Which biaxial strain in the (100) plane gives SiGe (Pmma) the mean nearest-neighbour distance we want?

The task is to find the biaxial strain in the (100) plane at which SiGe (Pmma) has a mean nearest-neighbour distance of 2.3480 Å, within 0.0020 Å, using Tersoff calculations in LAMMPS. The search is confined to -3, -2, -1 and 0 %, as these are the only settings at which runs can be made.

A first calculation is made at 0 %. It returns 2.3824 Å.

It is well established that stretching a crystal usually moves its atoms apart. Given that the current value is too high, -1 % is the natural next choice, and it yields 2.3711 Å.

A linear estimate puts the target at about -3.0 %. With -3 % as the closest available setting, the calculation returns 2.3491 Å.

This lands close enough to the target of 2.3480 Å, and the search stops there.